Searching among crystals of space group P4/mmm for a chosen Debye temperature

Among 8 crystals of space group P4/mmm, a crystal with a Debye temperature of 389 K is sought, with a tolerance of 7 K. Each candidate is calculated in turn, using GAM in VASP 6.6.1. The table below gives the known mean atomic mass for every candidate.

<table>
<tr><th>candidate</th><th>mean atomic mass (u)</th></tr>
<tr><td>HfIr</td><td>185.4</td></tr>
<tr><td>TaAl3Ni2</td><td>63.2</td></tr>
<tr><td>NbAl3Ni2</td><td>48.5</td></tr>
<tr><td>CrIr</td><td>122.1</td></tr>
<tr><td>SrCa2AsN</td><td>51.3</td></tr>
<tr><td>VIr</td><td>121.6</td></tr>
<tr><td>NiPt2Sn</td><td>141.9</td></tr>
<tr><td>SrCa2SbN</td><td>60.7</td></tr>
</table>

Earlier results for crystals of space group P4/mmm show that those with a higher mean atomic mass mostly have a lower Debye temperature. This guides the choice of candidates.

The first candidate is SrCa2SbN. Its Debye temperature comes out as 352 K.

A result that is too low calls for a lower mean atomic mass. The candidate NbAl3Ni2 has 48.5 u. It yields 548 K.

Since the result lies above the target, a crystal with a higher mean atomic mass is taken next: SrCa2AsN, at 51.3 u, which gives 389 K.

This crystal is therefore the one that was sought.